Here we search for a band gap of 1.71 eV, within 0.20 eV, among 11 crystals of space group I-4m2. Candidates are calculated one at a time with G0W0@PBE in VASP. For the geometry, we used structures that had already been relaxed with PBE.

We already know the mean atomic mass of all candidates. They are listed below.

| candidate | mean atomic mass (u) |
|---|---|
| YTaO4 | 55.64 |
| AlGa2Sb3 | 88.62 |
| AlGa2SbAs2 | 73.01 |
| AlIn2P3 | 58.26 |
| AlGa2N3 | 34.74 |
| AlGa2P3 | 43.23 |
| Sc2AlN3 | 26.49 |
| Si5Ge | 35.51 |
| ZrHfSi2O8 | 37.82 |
| AlGa2As3 | 65.20 |
| KAlF4 | 23.68 |

Earlier results tell us something useful here: among crystals of space group I-4m2, the band gap is mostly smaller when the mean atomic mass is higher. The choice of candidates follows this trend.

1. The first candidate is KAlF4, and its band gap comes out as 10.73 eV.
2. That is too high, so the next candidate should have a higher mean atomic mass: AlGa2Sb3, with 88.62 u. It gives 0.76 eV.
3. We need a higher result, which points to a lower mean atomic mass. AlGa2SbAs2, with 73.01 u, gives 0.85 eV.
4. That is too low, so the next candidate should have a lower mean atomic mass: AlGa2As3, with 65.20 u. It gives 1.41 eV.
5. Drawing a straight line through the last two points, we expect the target at a mean atomic mass of about 61.02 u. We pick AlIn2P3, whose mean atomic mass of 58.26 u is nearest, and get 1.79 eV.

The result is within the tolerance, and this crystal is the one the search was after.